Choosing the biaxial strain in the (100) plane at which PtW (Pmma) attains a required Fermi velocity

For PtW (Pmma), which biaxial strain in the (100) plane gives a Fermi velocity of 4.067 ×10⁵ m/s, within 0.010 ×10⁵ m/s? We answer this with calculations in Elk, using PBE. All structures had first been relaxed with r2SCAN, and the calculations were then done on them. Calculations can be run only at the following settings: -3, -2, -1 and 0 %.

Starting at 0 %, we obtain 3.990 ×10⁵ m/s. With the first run already at an end of the range and its value too low, there was just one direction left to go. Moving that way to -1 % gave 4.067 ×10⁵ m/s. The result falls within the tolerance, so no further runs are needed. In all, two runs were made.